The task is to pick, from 12 crystals of space group R3, the one whose formation energy is -1.424 eV/atom within 0.080 eV/atom. We work through the candidates one by one, using PBE in VASP. The following table collects the mean nearest-neighbour distance of each candidate from earlier calculations.

| candidate | mean nearest-neighbour distance (Å) |
|---|---|
| LiTa2AgO6 | 2.01 |
| AlGaBi2O6 | 2.01 |
| Mn2BiSbO6 | 2.03 |
| InFe2BiO6 | 2.03 |
| Zn4Ni3Pt | 2.46 |
| GaFeBi2O6 | 2.03 |
| TiZn2GeO6 | 1.92 |
| Na3TaH6O7 | 1.47 |
| Ga7Sb3As4 | 2.54 |
| Li4Ta3NbO12 | 1.95 |
| Co3PdSi3Ge | 2.36 |
| TiFe2BiO6 | 2.00 |

Among crystals of space group R3, earlier results show that the formation energy is mostly higher when the mean nearest-neighbour distance is larger. This guides our choice of candidate. First up is TiZn2GeO6, for which we obtain -1.947 eV/atom. Too low. The next candidate should have a larger mean nearest-neighbour distance, so we take Mn2BiSbO6, at 2.03 Å, and get -1.432 eV/atom. We are now close enough to the target of -1.424 eV/atom, and this crystal is the one we wanted.